Calculations (PBEsol, Quantum ESPRESSO) are used to find at which biaxial strain in the (001) plane the minimum optical phonon frequency of Sc3InN (Pm-3m) equals 156 cm⁻¹, to within 1 cm⁻¹. The available settings are limited to -4.5, -3, -1.5 and 0 %.

At −3 %, 159 cm⁻¹ is obtained. Above target. To learn the direction, 0 % is tried next: 153 cm⁻¹.

A straight line through the last two runs reaches the target at about −1.5 %. The nearest available setting, −1.5 %, gives 156 cm⁻¹. The result lies within the tolerance of the target, so the search was ended after three runs.